**Matching the band gap of NaNbN2 (R-3m) to a goal through the biaxial strain in the (0001) plane**

The question here is at which biaxial strain in the (0001) plane the band gap of NaNbN2 (R-3m) reaches 1.00 eV, within 0.01 eV. We answer it with PBEsol calculations in FLEUR. Before these calculations, all structures were relaxed with r2SCAN. The available settings are limited to 0, +1, +2 and +3 %.

We start at +2 % and get 1.10 eV. Since the value is too high and one run shows no direction, we add a run at +1 %. It comes out at 1.06 eV. The last two runs, joined by a straight line, put the target at roughly −0.5 %. At 0 %, the closest setting to that, the result is 1.00 eV. This lies within the tolerance around the target of 1.00 eV, and the search stops after three runs.